**Finding the pressure that gives CdS (zinc blende) its wanted transverse speed of sound**

Which pressure gives CdS (zinc blende) a transverse speed of sound of 1.79 km/s, within 0.02 km/s, is the question here, and calculations with PBEsol in VASP 6.6.1 settle it. Runs are available at 0, 2, 4 and 6 GPa and at no other settings.

The search starts at 4 GPa, where the result is 1.67 km/s.

The first value is too low, but the way up is not yet clear. A run at 2 GPa gives 1.79 km/s. This meets the target of 1.79 km/s within the tolerance, so no further runs are needed.